**Screening crystals that contain yttrium for a specified elastic constant C11**

Out of 9 crystals that contain yttrium, I looked for one with an elastic constant C11 of 403 GPa, within 10 GPa. Each candidate was calculated in turn using LDA in GPAW 26.7.0.

For each of the candidates, the formation energy is known from previous calculations. These values are given below.

| candidate | formation energy (eV/atom) |
|---|---|
| YB2 (P6/mmm) | -0.6447 |
| YAlRh3 (cubic perovskite) | -0.2601 |
| YAg2Sn (Heusler) | -0.4417 |
| YZnPb (half-Heusler) | -0.3382 |
| YScAlN3 (P3m1) | -1.8388 |
| YPd3 (Cu3Au type) | -0.8920 |
| YCdPb (half-Heusler) | -0.2408 |
| Y4As2S3 (P-6m2) | -1.7421 |
| Li2Y (cubic Laves) | 0.1226 |

For crystals that contain yttrium, earlier results suggest that a higher formation energy usually goes with a lower elastic constant C11. This trend helped to decide which candidate to try next.

First, YCdPb was calculated, and the result is 69 GPa.

Since the result is too low, I moved to YScAlN3, whose formation energy is lower at -1.8388 eV/atom, and this gives 396 GPa.

This is within the tolerance, so this crystal is the one that was being looked for.